The target is a lattice parameter a of 2.977 Å ± 0.002 Å for Ti2CN (R-3m). The pressure is varied, and each setting is evaluated with PBEsol in the unnamed code. The runs are restricted to the settings 0, 2.5, 5, 7.5 and 10 GPa.

The first run, at 0 GPa, gave 3.002 Å. As the result is too high and pressure usually shortens the lattice parameters, the search was moved accordingly. With 2.5 GPa, 2.994 Å was obtained. A straight line through the last two runs reaches the target at about 7.8 GPa. The nearest available setting, 7.5 GPa, gave 2.978 Å. This lies within the tolerance, and the search was completed.